In this section I look for the biaxial strain in the (001) plane that brings the density of HgPt5P (P4/mmm) to 17.367 g/cm³, within 0.030 g/cm³, with calculations done in VASP 6.6.1 at the PBE level. Only the settings 0, +1.2, +2.4 and +3.6 % were available for the runs.

I started with a run at +3.6 %, which gives 17.012 g/cm³. It is known that stretching a crystal usually lowers its density. As the current value was too low, this pointed towards +2.4 %, and that run returned 17.183 g/cm³.

Drawing a straight line through the last two results, the target would be reached at about +1.1 %. The closest setting available is +1.2 %, and it gives 17.366 g/cm³. This is close enough to the target of 17.367 g/cm³, so the search ended after three runs.

All the runs discussed so far are summarised below in the sequence in which they were performed.

| strain (%) | density (g/cm³) |
|---|---|
| 3.6 | 17.012 |
| 2.4 | 17.183 |
| 1.2 | 17.366 |